Search among crystals that contain nickel for a prescribed density of states near the Fermi level

Which of 10 crystals that contain nickel has a density of states near the Fermi level of 0.91 states/eV per atom within 0.02 states/eV per atom? To answer this, the density of states near the Fermi level was calculated candidate by candidate using optB86b-vdW in VASP 6.6.1. The calculations used crystal structures that had been relaxed with PBE. The following table lists the known mean atomic mass of each candidate.

| candidate | mean atomic mass (u) |
|---|---|
| AlNiCu2 (P2/m) | 53.2 |
| NiSi (P2_13) | 43.4 |
| FeNiPdPt (Pmmm) | 104.0 |
| CoNiRuSi6 (P3m1) | 43.0 |
| NiCu (R-3m) | 61.1 |
| NiRuSiGe (P2_1/m) | 65.1 |
| CoNiSiGe (P2_1) | 54.6 |
| Al2NiCu (P4/mmm) | 44.1 |
| FeNi2Pt (Pmm2) | 92.1 |
| CoNiAs2 (P-3m1) | 66.9 |

Among crystals that contain nickel, a higher mean atomic mass has mostly gone with a higher density of states near the Fermi level in earlier results, and the selection was made accordingly.

For FeNi2Pt, the first candidate, the calculated density of states near the Fermi level is 0.88 states/eV per atom. The result is too low. The next candidate, FeNiPdPt, has a higher mean atomic mass (104.0 u) and gives 0.92 states/eV per atom. This crystal is the one sought, and the search ends after two runs.